This brief seeks the share of O replaced by S that brings the lattice parameter a of BaO (NiAs type) to 3.78 Å within 0.03 Å, using r2SCAN in VASP. The choice of setting is confined to 0, 25, 50, 87.5 and 100 %.

At 25 %, the first result is 3.91 Å. As the value is too high and the direction is not yet known, the next run is at 50 %. It yields 4.26 Å. Reversing direction, the next run at 0 % returns 3.79 Å. The result is close enough to the target, and no further runs are needed.